We look for the share of Te replaced by P that brings the mean nearest-neighbour distance of AuTe2I (Pmma) to 2.812 Å, allowing a deviation of 0.020 Å. The runs are optB88-vdW calculations carried out in SIESTA 5.4.2. Here the available settings are 0, 25, 50, 75 and 100 %, and results exist for no others.

At 75 %, the first run gives a value of 2.611 Å. The result falls short of the target, and one run cannot tell us which way to go. A second run at 100 % gives 2.521 Å. Drawing a straight line through the last two results, we expect the target near 19 %. We therefore run at 25 %, the closest available setting, and obtain 2.810 Å. Since this lies within the tolerance of the target value, we stop here, having made three runs in total.